## Searching over the biaxial strain in the (001) plane for a chosen density of AuPdSn8 (C222)

Using PET-OMAD-S in UPET, I searched for the biaxial strain in the (001) plane at which AuPdSn8 (C222) has a density of 8.544 g/cm³, within 0.020 g/cm³. As for the grid, it covers -2, -1, 0, +1 and +2 % and nothing in between, since no other settings could be run.

The first run, at -1 %, gives 8.712 g/cm³. The value so far is too high. Since stretching a crystal usually lowers its density, the next setting to try is 0 %, which gave 8.623 g/cm³. The last two results, joined by a straight line, hit the target at roughly +0.9 %. So next is +1 %, giving 8.539 g/cm³. Close enough: the result is within tolerance, and three runs were needed in total.